# The band gap of crystals of space group P6_3mc and selection of a candidate with the target value

For a set of 10 crystals of space group P6_3mc, a candidate with a band gap of 1.04 eV, within 0.04 eV, was sought. The calculations were performed with FLEUR MaX-R8.1 and LDA, one candidate at a time. The crystal structures had been relaxed beforehand with r2SCAN+D3(BJ). Values of the mean atomic mass, available for all candidates beforehand, are collected below.

```
candidate,mean atomic mass (u)
GaInSeS,73.9
PtS2,86.4
MoN,55.0
BiTeBr,138.8
GaInS2,62.2
BiTeF,118.5
BiTeCl,124.0
PbI2,153.7
NiSe2,72.2
BiTeI,154.5
```

Candidates were selected with the help of earlier results for crystals of space group P6_3mc, which show that a higher mean atomic mass mostly coincides with a larger band gap. The search was started with NiSe2, giving 0.00 eV. The value being below the target, the next candidate was BiTeBr, which has a higher mean atomic mass (138.8 u). It gave 1.02 eV. This crystal matches the target of 1.04 eV within the tolerance and was accordingly taken as the result of the search.